This entry searches 10 crystals that contain nitrogen for a volume per atom of 15.5 Å³ within 0.3 Å³, calculating one candidate at a time by PBE in VASP.

For every candidate I already have the mean atomic mass, as the following table shows.

| candidate | structure | mean atomic mass (u) |
|---|---|---|
| NaWN2 | P4/mmm | 59 |
| MgSiN2 | Pna2_1 | 20 |
| Sr3InN3 | P6_3/m | 60 |
| B3N | R3m | 12 |
| Si2N | I4/mmm | 23 |
| ScGa2N3 | P6/mmm | 38 |
| NbSiN3 | P2_1 | 33 |
| Al2GaN3 | P31m | 28 |
| CsSn2N3 | P6/mmm | 69 |
| Ga3Bi2N3 | R32 | 84 |

I choose candidates with the help of earlier results for crystals that contain nitrogen: in these, the mean atomic mass and the volume per atom mostly rise together, so a higher mean atomic mass points to a larger volume per atom. The first candidate is Sr3InN3, and its volume per atom comes out as 20.9 Å³. That is too high, so I turn to a crystal with a lower mean atomic mass: NbSiN3, whose mean atomic mass is 33 u. It gives 15.4 Å³. The search is complete after two runs, since this is the crystal sought.